### Which strain along [0001] under uniaxial stress gives Sb2TeSe2 (R-3m) the required band gap

We search for the strain along [0001] under uniaxial stress that brings the band gap of Sb2TeSe2 (R-3m) to 0.648 eV within 0.010 eV, using r2SCAN+D4 in VASP. The setup permits calculations at -2, -1, 0, +1 and +2 % and at no other settings.

A first calculation at −2 % returns 0.419 eV. The search opens at the extreme end of the range, and the result there is too low. That leaves settings on one side only. We run −1 % next and obtain 0.474 eV.

The linear estimate from the last two runs puts the target near +2.2 %. We run the closest setting, +2 %, and get 0.649 eV. This lies within the tolerance around the target of 0.648 eV, so the search stops after three runs.